## Matching a required work function within films with (001) faces

Target: work function of 4.11 eV (tolerance 0.06 eV). Candidates: 9 films with (001) faces. Method: PBE, SIESTA 5.4.2, one candidate per run.

For each candidate, the mean nearest-neighbour distance from earlier calculations is listed below.

```
candidate       crystal structure                     film  mean nearest-neighbour distance (Å)
Cu(001)                       fcc                    3.6 Å                               2.5142
CoNi2Si3(001)                   –   8 Å, Co at the surface                               2.2751
Ni4W(001)                    I4/m                    3.6 Å                               2.4114
Mo(001)                       bcc                    9.5 Å                               2.6497
Na(001)                     Pm-3n                    4.1 Å                               3.2939
Al(001)                       fcc                   22.2 Å                               2.8558
TiS2(001)                   Fd-3m                   12.0 Å                               2.3731
Au2Pd(001)                 I4/mmm                   17.8 Å                               2.8008
Al4In2Ni3(001)                  –  12 Å, In at the surface                               2.6042
```

In earlier results for films with (001) faces, mean nearest-neighbour distance and work function mostly move in opposite directions: a larger mean nearest-neighbour distance means a smaller work function. This informs which candidate is tried.

1. The first candidate is Al4In2Ni3(001). Its work function is 4.29 eV.
2. Too high. Next candidate with a larger mean nearest-neighbour distance: Au2Pd(001) (2.8008 Å), result 4.80 eV.
3. Au2Pd(001) does not follow the rule of thumb: its result lies further from the target. Mean nearest-neighbour distance alone does not determine the outcome. Since the value is above the target, Al(001) is chosen for its larger mean nearest-neighbour distance (2.8558 Å). Result: 4.08 eV.

This crystal is the one that was looked for.